# Finding a crystal with a given electron affinity among single layers

Calculations with rVV10 (VASP) were run on one candidate after the other to find which of 10 single layers has an electron affinity of 5.212 eV, with a tolerance of 0.200 eV. All crystal structures were relaxed beforehand with PBEsol. Each candidate's band gap has been obtained in earlier calculations. The values are summarised in the following table.

```
candidate  band gap (eV)
Sb4Se5S            0.470
GeSiO3             4.230
AlBN2              3.098
Bi4Se5S            0.817
In4Se5S            0.361
SnO2               2.684
BN                 4.423
AlN                2.725
CrPS4              0.676
As4Se5S            0.724
```

For single layers, earlier results indicate that the electron affinity is mostly smaller where the band gap is larger. This relation was used to choose candidates. First in line is AlN, yielding 2.668 eV. Since the value is below the target, the next choice is In4Se5S, whose band gap is smaller at 0.361 eV. The result is 5.840 eV. Next, Bi4Se5S is chosen, since its band gap of 0.817 eV lies nearest to 0.829 eV, where a straight line through the last two results meets the target. It gives 5.151 eV. Because this result lies within the tolerance, this crystal is the one sought, identified after three runs.